**Screening crystals of space group P6_3/mmc for a target volume per atom**

Among 11 crystals of space group P6_3/mmc, we seek one with a volume per atom of 18.7 Å³ ± 0.2 Å³, computing candidates in turn with r2SCAN using VASP.

Each candidate's mean atomic mass is available beforehand:

| candidate | mean atomic mass (u) |
|---|---|
| Zr2CO | 53 |
| Li3As | 24 |
| YRu2 | 97 |
| RbTaBr3 | 101 |
| YZn2 | 73 |
| BaCoO3 | 49 |
| Sn2CS | 70 |
| CuO | 40 |
| Hf2SnC | 122 |
| Ti2GeC | 45 |
| Al3Co | 35 |

For crystals of space group P6_3/mmc, earlier results link a higher mean atomic mass mostly to a larger volume per atom. This guides the selection.

1. Li3As is tried first, with a volume per atom of 15.8 Å³.
2. The value is too low. CuO, with a higher mean atomic mass (40 u), gives 12.7 Å³.
3. The result of CuO moved away from the target, against the rule of thumb, so the mean atomic mass is not all that counts. The search continues. Since the value lies below the target, we turn to YZn2, whose mean atomic mass is higher at 73 u. It gives 18.8 Å³.

The search stops here: this is the crystal sought.